This search looks for a longitudinal speed of sound of 4.87 km/s, within 0.07 km/s, among 13 crystals of space group Pmc2_1 that contain germanium. Each candidate is calculated in turn with PET-OMat-S in UPET.

Previous calculations provide the volume per atom for all candidates. The table below collects them.

```
candidate  volume per atom (Å³)
Hf2SiGe                    17.8
PdPtGe2                    16.7
NiIrSiGe                   14.0
ZrPtGe2                    18.3
V2SiGe                     13.9
NiIrGe2                    14.8
Co4GeSn                    12.7
TiPtGe2                    17.1
SiGeSn2N4                  13.7
Pd2SiGe                    15.9
VMoGe4                     15.8
VWGe4                      15.8
NiRuGe2                    14.3
```

Among crystals of space group Pmc2_1 that contain germanium, those with a larger volume per atom mostly have a lower longitudinal speed of sound, according to earlier results. The search uses this trend.

We start with Co4GeSn, which gives 5.17 km/s. This exceeds the target. The next candidate has a larger volume per atom. We choose SiGeSn2N4, with 13.7 Å³, which yields 5.91 km/s. Contrary to the trend, SiGeSn2N4 takes us further from the target. This shows that the volume per atom does not decide everything. We continue. Since the value is above the target, we try Pd2SiGe, with a larger volume per atom of 15.9 Å³. This gives 4.85 km/s. This crystal is therefore the one sought, and the search ends.